# Selecting among crystals of space group Pm by density

We look for a crystal with a density of 8.25 g/cm³, within 0.10 g/cm³, among 14 crystals of space group Pm. Candidates are calculated one at a time with r2SCAN+D3(BJ), using the unnamed code.

Each candidate's mean atomic mass is already available and is shown in the table below.

| candidate | mean atomic mass (u) |
|---|---|
| ZrTiP2Cl2 | 45 |
| Zn3CdTe4 | 102 |
| Cd4Te2SeS | 102 |
| Ga3AlN4 | 37 |
| HfTiS6 | 52 |
| VMo3Te5S3 | 89 |
| TiW3Te4S4 | 103 |
| Al2Bi2Te3S3 | 95 |
| Nb2WMoSe4S4 | 76 |
| Hf2ReWSe3S5 | 94 |
| Mg2ZnCdTe4 | 92 |
| W2Mo2Te5Se3 | 120 |
| NbW3Te4S4 | 107 |
| WMoSeS3 | 76 |

The selection is guided by a trend seen in earlier results for crystals of space group Pm: a higher mean atomic mass mostly comes with a higher density.

First, VMo3Te5S3 is calculated, giving 6.63 g/cm³. This is too low, so the next candidate has a higher mean atomic mass: W2Mo2Te5Se3, whose mean atomic mass is 120 u. It gives 8.27 g/cm³. With this result, the search for a crystal near 8.25 g/cm³ is complete.